Finding a crystal with a wanted minimum direct gap among crystals that contain gallium

Which of 12 crystals that contain gallium has a minimum direct gap of 1.86 eV, within 0.07 eV? We compute the minimum direct gap one candidate at a time with HSE06+D3(BJ) in VASP 6.6.1. These calculations use structures relaxed with r2SCAN+D3(BJ). Each candidate with its known mean atomic mass:

\begin{tabular}{lr}
\hline
candidate & mean atomic mass (u) \\
\hline
Ga2TeSe (P-3m1) & 86.5 \\
GaTe (R3m) & 98.7 \\
GaS (R3m) & 50.9 \\
GaBAsN (Amm2) & 42.4 \\
GaH2N (P3m1) & 21.4 \\
GaSeBr7 (Pc) & 78.7 \\
GaSe (R-3m) & 74.3 \\
GaSe (P-6m2) & 74.3 \\
GaTe (P6\_3/mmc) & 98.7 \\
GaIn3S4 (Cm) & 67.8 \\
Ga2SeS (R3m) & 62.6 \\
GaInS3 (Cmc2\_1) & 56.1 \\
\hline
\end{tabular}

Following earlier results for crystals that contain gallium, in which a higher mean atomic mass mostly came with a smaller minimum direct gap, the choice is made accordingly.

First up is GaTe (P6_3/mmc): 1.47 eV. Below the target, hence Ga2TeSe next, whose mean atomic mass of 86.5 u is lower. Result: 1.32 eV. The result for Ga2TeSe moved away from the target, against the rule of thumb, so the mean atomic mass is not all that counts. The search continues. Since the value is too low, we pick GaSe (P-6m2) with its lower mean atomic mass (74.3 u) and obtain 1.87 eV. That is within tolerance. This crystal is the one looked for, and the search ends.